### Screening films with (100) faces that contain silicon for a given value of work function

This section searches 11 films with (100) faces that contain silicon for one whose work function is 4.493 eV, within 0.050 eV. Each candidate is calculated in turn with PBEsol in the unnamed plane-wave code. Values of the mean nearest-neighbour distance for all candidates come from earlier calculations and are shown here.

| candidate | crystal structure | film | mean nearest-neighbour distance (Å) |
|---|---|---|---|
| ThRhSi3(100) | I4mm | 8.5 Å | 2.492 |
| Co2NiSi6(100) | I4/mmm | 7.5 Å | 2.292 |
| Th5Ni4Pd6Si10(100) | – | 10 Å, Ni at the surface | 2.475 |
| Nb3Si3As2N(100) | – | 10 Å, N at the surface | 2.397 |
| CoRuSi2(100) | P2_1 | 13.7 Å | 2.306 |
| WMoSi4(100) | C2/m | 11.7 Å | 2.546 |
| MgGa2SiN4(100) | I-42m | 4.5 Å | 1.812 |
| ThPt2Si2(100) | P4/nmm | 6.4 Å | 2.546 |
| LaFeSi(100) | P4/nmm | 8.1 Å | 2.431 |
| NiRuSi2(100) | Pmn2_1 | 6.0 Å | 2.281 |
| NiSi2(100) | I4/mcm | 11.0 Å | 2.335 |

Since earlier results for films with (100) faces that contain silicon show that those with a larger mean nearest-neighbour distance mostly have a smaller work function, the mean nearest-neighbour distance of each candidate offered a guide to where its work function would lie.

MgGa2SiN4(100) is calculated first. Its work function is 5.697 eV. With the value too high, a candidate with a larger mean nearest-neighbour distance follows. NiRuSi2(100), whose mean nearest-neighbour distance is 2.281 Å, gives 4.770 eV. The last two results, joined by a straight line, point to a mean nearest-neighbour distance of about 2.421 Å. Running LaFeSi(100) (2.431 Å), the nearest remaining, gives 3.274 eV. According to a straight line through the last two results, a mean nearest-neighbour distance of about 2.309 Å should meet the target. The closest of the remaining crystals is CoRuSi2(100), with 2.306 Å, which gives 4.526 eV. The crystal therefore meets the condition, and no further candidates need to be checked.